Target for Ti (fcc): density of 4.91 g/cm³, tolerance 0.02 g/cm³. The setting varied is pressure. Calculations use SevenNet-l3i5 in SevenNet. The grid of settings is fixed at 0, 4, 8 and 12 GPa, so every run has to use one of these.

First run at 0 GPa gives 4.59 g/cm³. Current result: too low. Because pressure raises the density, 8 GPa is the setting to try next. The run gives 4.90 g/cm³. This result is close enough to 4.91 g/cm³, and the search ends.